The formation energy of crystals of space group Cmcm and the search for a specified value

Calculations with SevenNet-0, performed in SevenNet for one candidate at a time, are used to find which of 12 crystals of space group Cmcm has a formation energy of -2.058 eV/atom to within 0.100 eV/atom. The table below lists the mean nearest-neighbour distance of the candidates, taken from earlier calculations.

| candidate | mean nearest-neighbour distance (Å) |
|---|---|
| SrZnO2 | 2.150 |
| Rb2PbO3 | 2.360 |
| Y3NbO7 | 2.113 |
| Ni2W | 2.545 |
| MgHf2O5 | 2.029 |
| Al2SiO5 | 1.793 |
| ZrGaH3 | 1.916 |
| CoCu2Sn | 2.585 |
| BaZnO2 | 2.212 |
| NiCu2Sn | 2.591 |
| ZrNi | 2.636 |
| VB | 2.015 |

Earlier results for crystals of space group Cmcm show that those with a larger mean nearest-neighbour distance mostly have a higher formation energy. This guides the choice of candidates.

The first candidate is CoCu2Sn, with a calculated formation energy of 0.047 eV/atom.

As the result exceeds the target, the next candidate should have a smaller mean nearest-neighbour distance. Y3NbO7, at 2.113 Å, is chosen and yields -3.300 eV/atom.

The last two results, joined by a straight line, point to a mean nearest-neighbour distance of about 2.288 Å. Calculation for the nearest remaining candidate, Rb2PbO3 with 2.360 Å, returns -1.246 eV/atom.

A linear estimate from the two latest results gives a mean nearest-neighbour distance of approximately 2.262 Å. Of the candidates not yet calculated, BaZnO2 lies nearest at 2.212 Å, and it yields -2.042 eV/atom.

The search among the crystals is therefore complete, with this crystal meeting the target of -2.058 eV/atom.